**Control of mean nearest-neighbour distance in AlCo (CsCl type) by pressure**

Calculations with PBEsol in Quantum ESPRESSO 7.5 are used to find the pressure that brings the mean nearest-neighbour distance of AlCo (CsCl type) to 2.432 Å within 0.002 Å. Only the following settings can be evaluated: 0, 3, 6, 9 and 12 GPa.

A first calculation at 0 GPa yields 2.444 Å. At this stage the result is too high. It is known that pressure usually brings the atoms closer together. The search therefore moves to 3 GPa, where the value is 2.432 Å. The result agrees with the target of 2.432 Å within the tolerance, so no further runs are needed.